Search over 9 films with (001) faces. Target maximum atomic spin moment: 2.134 μB within 0.100 μB. Each candidate is a separate PW91 calculation in SIESTA. The crystal structures were relaxed beforehand with PBEsol.

The density of states near the Fermi level of each candidate is known from earlier calculations. The table below lists them.

| candidate | crystal structure | film | DOS within 0.2 eV of the Fermi level (states/eV per atom) |
|---|---|---|---|
| FeGe(001) | P2_13 | 9.2 Å | 0.9 |
| Y4CrNi3(001) | – | 11 Å, Cr at the surface | 0.9 |
| Mg2Mn3O5(001) | – | 11 Å, Mg at the surface | 0.3 |
| FeB(001) | Pnma | 9.9 Å | 0.7 |
| Mn3Co2O5(001) | – | 11 Å, Co at the surface | 0.6 |
| Co(001) | fcc | 10.4 Å | 1.1 |
| MnO(001) | – | 11 Å, Mn at the surface | 0.3 |
| Ni2Cu3(001) | C2/m | 5.3 Å | 1.1 |
| Mn3Fe2O5(001) | – | 11 Å, Fe at the surface | 0.8 |

Among films with (001) faces, a higher density of states near the Fermi level mostly goes with a smaller maximum atomic spin moment. This is known from earlier results. The search uses it to pick candidates.

1. Mn3Fe2O5(001) is calculated first. It gives 4.163 μB.
2. The result is above the target. Co(001) has a higher density of states near the Fermi level (1.1 states/eV per atom) and is tried next. It gives 1.837 μB.
3. The result is below the target. FeGe(001) has a lower density of states near the Fermi level (0.9 states/eV per atom) and is tried next. It gives 2.150 μB.

The target was 2.134 μB. This crystal meets it. No further candidates are needed.